A target shear modulus among crystals of space group R-3m

Here's a search through 13 crystals of space group R-3m for a shear modulus of 214.07 GPa (tolerance 4.00 GPa). Each shear modulus is a MACE-MPA-0+D3(BJ) calculation in MACE, done one candidate at a time. Here is the mean nearest-neighbour distance for each candidate, taken from earlier calculations:

```
candidate   mean nearest-neighbour distance (Å)
Bi2Se3                                     2.91
Sc2Se3                                     2.64
AlGaAg2O4                                  2.01
Zn2GaIn3O8                                 2.05
GaS                                        2.34
ScInN2                                     2.26
MgHgO2                                     2.03
CaZn3O4                                    2.20
HfSi5N8                                    1.84
Bi3SbSe6                                   2.87
Li7Cu2N3                                   1.96
KYS2                                       2.85
Cs2MgS2O6                                  1.90
```

What helps here is that, in earlier results for crystals of space group R-3m, a larger mean nearest-neighbour distance has mostly come with a lower shear modulus. So the mean nearest-neighbour distance can guide which one to check. I started with ScInN2, which gives 108.16 GPa. Since the result is below the target, I picked a crystal with a smaller mean nearest-neighbour distance, Cs2MgS2O6 with 1.90 Å, and got 22.97 GPa. Cs2MgS2O6 went in the opposite direction to what the mean nearest-neighbour distance suggested, so the mean nearest-neighbour distance is only a rough guide. Since the result is below the target, I picked a crystal with a smaller mean nearest-neighbour distance, HfSi5N8 with 1.84 Å, and got 216.53 GPa. This crystal fits 214.07 GPa, which means the search is over after three runs.